# A target minimum direct gap in crystals of space group I-4 that contain nitrogen

So we have 11 crystals of space group I-4 that contain nitrogen to pick from. Target minimum direct gap: 3.51 eV, tolerance 0.10 eV. Calculations are HSE06@PBE in GPAW 26.7.0, one crystal at a time. Before these runs, the structures had already been relaxed, using PBE. First, the mean atomic mass. We already have it for all of them:

| candidate | mean atomic mass (u) |
|---|---|
| GeSn5N8 | 55.59 |
| ZrSi5N8 | 24.55 |
| Mg2SiSnN4 | 31.43 |
| Hf5GeN8 | 76.94 |
| Si5GeN8 | 23.22 |
| Al2GaInN4 | 36.82 |
| Zr5SiN8 | 42.59 |
| AlAgSi2N4 | 30.88 |
| SiGe5N8 | 35.95 |
| Hf5SiN8 | 73.76 |
| LiAlSi2N4 | 18.27 |

Here is a useful trend. Among crystals of space group I-4 that contain nitrogen, when the mean atomic mass is higher, the minimum direct gap is mostly smaller. Earlier results show this. We follow it.

Let's begin with Si5GeN8. We get 5.22 eV. That's above the target. We go for a higher mean atomic mass: GeSn5N8, with 55.59 u. Result: 0.81 eV. Put a straight line through the last two results. It puts the target at a mean atomic mass of about 35.77 u. Of those left, SiGe5N8 comes closest, at 35.95 u. It gives 3.49 eV. That is close enough to 3.51 eV. We are done after three runs.